Which share of V replaced by Ti brings the lattice parameter a of VC (rock salt) to 4.1883 Å, within 0.0020 Å, was established by successive r2SCAN calculations with the unnamed code. Only the settings 0, 6.25, 12.5 and 25 % can be examined, as the runs are restricted to these values.

At 6.25 %, the initial run yields 4.1551 Å. To learn how the value responds, a second run at 12.5 % follows the first, too low, result. It gives 4.1659 Å.

A linear estimate based on the two most recent runs places the target near 25.5 %, so the next calculation is made at 25 %, the closest available setting. It yields 4.1880 Å. This is close enough to the target of 4.1883 Å, and the search ended after three runs.

A summary of every run described above, listed in chronological order, is provided in the table below.

| share replaced (%) | a (Å) |
|---|---|
| 6.25 | 4.1551 |
| 12.5 | 4.1659 |
| 25 | 4.1880 |